A mean nearest-neighbour distance of 2.404 Å, within 0.001 Å, was sought for CdZnS2 (Pm) by varying the biaxial strain in the (001) plane. All runs were performed with Stillinger-Weber in LAMMPS. Calculations can be performed only at the following settings: -0.75, 0, +0.75 and +1.5 %.

Initially, a value of 2.397 Å was obtained at 0 %. Because stretching a crystal usually moves its atoms apart, a value that is too low indicates on which side the next setting should lie. Accordingly, +0.75 % was tried, with a result of 2.404 Å. As this falls within the tolerance, no further settings were examined.